Screening crystals that contain magnesium for a chosen band gap

The target is a band gap of 2.71 eV, within 0.20 eV. The candidates are 10 crystals that contain magnesium. Each run uses PBE0@PBE in GPAW on one candidate. Before these calculations, all structures were relaxed with PBEsol.

The candidates and their known mean atomic mass are listed below.

| candidate | structure | mean atomic mass (u) |
|---|---|---|
| Mg2Cd4Te5Se | Pmm2 | 101.3 |
| MgO | wurtzite | 20.2 |
| K2MgH4 | I4/mmm | 15.2 |
| MgZnHgS3 | P3m1 | 64.4 |
| Mg2ZnCdO4 | P3m1 | 36.3 |
| Mg2P2O7 | C2/m | 20.2 |
| MgZn4CdO6 | C2 | 41.2 |
| MgHfO3 | R32 | 50.2 |
| Mg4Cd4Te3SeS4 | Imm2 | 71.1 |
| Na2MgZnAs2 | P-4m2 | 47.6 |

Within crystals that contain magnesium, the band gap is mostly smaller where the mean atomic mass is higher. This rule from earlier results directs the search.

1. MgZn4CdO6 is calculated first. It gives 3.15 eV.
2. The target is lower than this. A higher mean atomic mass is needed. MgHfO3, with 50.2 u, yields 7.34 eV.
3. For MgHfO3, the value went the wrong way. The mean atomic mass alone does not decide the outcome. The search continues. As the result exceeds the target, the next candidate should have a higher mean atomic mass. Mg2Cd4Te5Se, with 101.3 u, yields 2.59 eV.

This is within the tolerance. This crystal is the one sought.